At what strain along [010] under uniaxial stress does In2Ge2O7 (C2/m) have a minimum direct gap of 1.96 eV, within 0.01 eV? Calculations with PBEsol in VASP 6.6.1 answer this. Runs exist for -2, -1, 0, +1 and +2 % only.

The search begins at −2 %, with a result of 2.03 eV. Too high a value at the very first setting, which lies at one end of the range, leaves settings on one side only. Of these, 0 % is tried next and gives 1.99 eV.

The direction was right but the step too small. At +1 %, further on, the result is 1.96 eV. Here the result is close enough to 1.96 eV to fall within the tolerance, which ends the search.